Control of the minimum direct gap of CdS (wurtzite) by pressure

The aim was to find the pressure that brings the minimum direct gap of CdS (wurtzite) to 1.34 eV, within 0.01 eV. The calculations used PBE in Quantum ESPRESSO. Before these calculations, the structures were relaxed with PBEsol, which is a different method. The accessible settings are restricted to 0, 2, 4 and 6 GPa.

The starting point was 6 GPa, which gave 1.36 eV. Starting at the limit of the range, the first run gave too high a value. The remaining settings all lie on one side of it. Of these, 2 GPa comes next. Its run gives 1.26 eV. Since the results at 2 GPa and 6 GPa bracket the target, we next ran at 4 GPa, which lies between them, and obtained 1.31 eV. No available setting meets the tolerance. The results for 4 GPa and 6 GPa, two adjacent settings, lie on either side of 1.34 eV. The better of these is 6 GPa, giving 1.36 eV. Interpolating linearly between them, the target would be reached at about 5.2 GPa.